I look among 15 crystals that contain selenium for one with a minimum direct gap of 0.80 eV within 0.10 eV, calculating each candidate in turn with AM05 in VASP. Before these calculations, the structures were relaxed with r2SCAN.

Below, the candidates are listed with their known mean atomic mass.

```json
[
  {"candidate": "Sr2Au2SeSF2", "structure": "P4mm", "mean atomic mass (u)": 89.78},
  {"candidate": "CaSeO4", "structure": "I4_1/a", "mean atomic mass (u)": 30.51},
  {"candidate": "Ga2HgSe4", "structure": "I-4", "mean atomic mass (u)": 93.70},
  {"candidate": "Pb3Se2S", "structure": "Immm", "mean atomic mass (u)": 135.27},
  {"candidate": "BeCd5Te4Se2", "structure": "P3m1", "mean atomic mass (u)": 103.28},
  {"candidate": "La2ScAlSe6", "structure": "Fm-3m", "mean atomic mass (u)": 82.36},
  {"candidate": "MgCd5Te4Se2", "structure": "P3m1", "mean atomic mass (u)": 104.56},
  {"candidate": "Sr2Cu2SeSF2", "structure": "P4mm", "mean atomic mass (u)": 56.42},
  {"candidate": "Ba3In2Se3O3", "structure": "Imm2", "mean atomic mass (u)": 84.23},
  {"candidate": "ZnCdSe2", "structure": "P-4m2", "mean atomic mass (u)": 83.93},
  {"candidate": "TlAgSe", "structure": "Pnma", "mean atomic mass (u)": 130.41},
  {"candidate": "MgCd2Se3", "structure": "Cmc2_1", "mean atomic mass (u)": 81.01},
  {"candidate": "TeSeO6", "structure": "R-3", "mean atomic mass (u)": 37.82},
  {"candidate": "ZnCd5Te4Se2", "structure": "P3m1", "mean atomic mass (u)": 107.98},
  {"candidate": "SeO2", "structure": "P2_12_12_1", "mean atomic mass (u)": 36.99}
]
```

For crystals that contain selenium, a higher mean atomic mass has mostly gone with a smaller minimum direct gap in earlier results, and this guided my choice. I start with BeCd5Te4Se2, whose minimum direct gap comes out at 0.27 eV. The result is too low. I move to a lower mean atomic mass and try Sr2Au2SeSF2 (89.78 u), which gives 0.33 eV. To bring the value up, I pick La2ScAlSe6, with a lower mean atomic mass (82.36 u), and get 0.81 eV. So this crystal is the one I was looking for, found after three runs.